We searched 9 films that contain nitrogen for a minimum direct gap of 0.781 eV (within 0.070 eV). The minimum direct gap of each candidate was computed in turn with PBE in VASP. The following table collects the mean nearest-neighbour distance for each candidate, as obtained in earlier calculations.

```
candidate,crystal structure,film,mean nearest-neighbour distance (Å)
Sc5InN6(010),Cmmm,20.5 Å,2.227
Ga3AlN4(11-20),P3m1,6.4 Å,1.873
Al5As2N3(100),I-4m2,3.5 Å,1.996
Li4IN(11-20),R-3m,3.9 Å,2.066
Ga2PN(11-20),P3m1,3.6 Å,1.960
YScN2(010),C2/m,8.3 Å,2.193
In2AsN(110),–,"9 Å, N at the surface",2.324
GaN(110),–,"8 Å, Ga at the surface",1.922
ScAlInN3(100),–,"10 Å, Sc at the surface",1.975
```

Earlier work on films that contain nitrogen shows that their mean nearest-neighbour distance and minimum direct gap mostly move in opposite directions: a larger mean nearest-neighbour distance tends to mean a smaller minimum direct gap. This informs our choice.

First in line is ScAlInN3(100). Its minimum direct gap is 1.402 eV. Since the value is too high, the next candidate should have a larger mean nearest-neighbour distance. We chose Li4IN(11-20), with 2.066 Å, and found 1.373 eV. The value lies above the target, so we move to YScN2(010), whose larger mean nearest-neighbour distance of 2.193 Å should help. It gives 0.327 eV. None of the candidates left untried has a mean nearest-neighbour distance between 2.066 Å and 2.193 Å, which is where the results and the search rule place the crystal we want. We therefore close the search without a match. Of all the crystals computed, YScN2(010) came nearest, at 0.327 eV.